## How we picked a crystal by its density from crystals of space group P-3m1

The question was which of 10 crystals of space group P-3m1 had a density of 4.350 g/cm³, within 0.200 g/cm³. We calculated the density one candidate at a time, with PBE+D3(BJ) in VASP.

The table below gave the mean atomic mass of each candidate, known before the search started.

\begin{tabular}{lr}
\hline
candidate & mean atomic mass (u) \\
\hline
Al2CdSiO6 & 29.0 \\
Ti2TeSe2S & 68.9 \\
LiHgB2C2 & 42.2 \\
HfSn4S10 & 64.9 \\
LiMo3S6 & 48.7 \\
Cu2Au2O5 & 66.8 \\
Re2Se3S & 106.9 \\
CaLi2SiO4 & 18.3 \\
HfPtSe2S2 & 99.3 \\
Hf3SnS8 & 75.9 \\
\hline
\end{tabular}

For crystals of space group P-3m1, earlier results suggested that when the mean atomic mass was higher, the density was mostly higher too. That steered the choice.

We picked LiHgB2C2 to start with, and it came out at 6.830 g/cm³.

That was too high, so the next crystal had a lower mean atomic mass. It was CaLi2SiO4, with 18.3 u, and it gave 2.823 g/cm³.

We drew a straight line through the last two points, which hit the target at a mean atomic mass of about 27.4 u. The closest remaining candidate was Al2CdSiO6 (29.0 u), and it came out at 4.431 g/cm³.

That matched 4.350 g/cm³, which made this the crystal we had been after.